Tuning the density of RbAuC2N2 (R-3) by biaxial strain in the (0001) plane

The question here is which biaxial strain in the (0001) plane gives RbAuC2N2 (R-3) a density of 3.35 g/cm³, within 0.01 g/cm³, and we settled it with PBE calculations in VASP. Calculations are available only at -1.6, -0.8, 0, +0.8 and +1.6 %, so the answer is limited to these settings.

Starting at 0 %, we obtain 3.39 g/cm³. So far the result is too high. Because stretching a crystal usually lowers its density, the search continued with +0.8 % and obtained 3.36 g/cm³. The result falls within the tolerance, so no further runs are needed. In total the search took two runs.